## Thickness of a film with (11-20) faces needed for a chosen band gap in GaInF6 (R-3)

The aim here is to find the thickness of a film with (11-20) faces at which GaInF6 (R-3) has a band gap of 3.7 eV, give or take 0.1 eV. Each run uses LDA in CP2K. The geometries come from an earlier relaxation with r2SCAN. Runs can be done only at 5.2, 7.8, 10.3 and 12.9 Å, and at no other settings.

We start at 12.9 Å, which gives 3.0 eV.
Run one used an extreme setting, and its value was too low. That leaves settings on one side only, and 7.8 Å comes next, giving 3.2 eV.
Since the last step helped but fell short, we continue to 5.2 Å. The result is 3.7 eV.
That falls within tolerance, which finishes the search in three runs.